## Search for a target density among crystals that contain tantalum

The search covers 12 crystals that contain tantalum, with the goal of a density of 6.83 g/cm³ to within 0.30 g/cm³. Candidates are calculated one by one with SevenNet-l3i5 as implemented in SevenNet 0.13.0.

The following table gives the known mean atomic mass of every candidate.

```
candidate,structure,mean atomic mass (u)
TaPb2AsS6,C2/m,86.3
TaWMo2Si8,Cmm2,65.1
CaTaNO2,P4/mmm,53.4
ZrTaMo,Cmmm,122.7
Ta4C5,I4/m,87.1
K3Ta2NbO9,P4/mmm,47.7
TaAgRu2,Heusler,122.7
TaWN2,P-3m1,98.2
ScTaInC,P3m1,88.2
HfTaO4,R-3m,70.6
ZrTaW2Si4,Pm,94.0
ScTaFeCo,P4mm,85.2
```

In earlier results for crystals that contain tantalum, those with a higher mean atomic mass mostly had a higher density. The search relies on this trend when choosing candidates.

Starting with ZrTaMo, the search obtains a density of 10.85 g/cm³.

The value exceeds the target. The next choice is ScTaInC, which has a lower mean atomic mass of 88.2 u, and the calculation gives 8.71 g/cm³.

From the last two results, a linear estimate puts the target at a mean atomic mass of about 57.9 u. The best match among the remaining candidates is CaTaNO2, with 53.4 u. It gives 6.78 g/cm³.

That result is within the tolerance, so this is the crystal that was sought.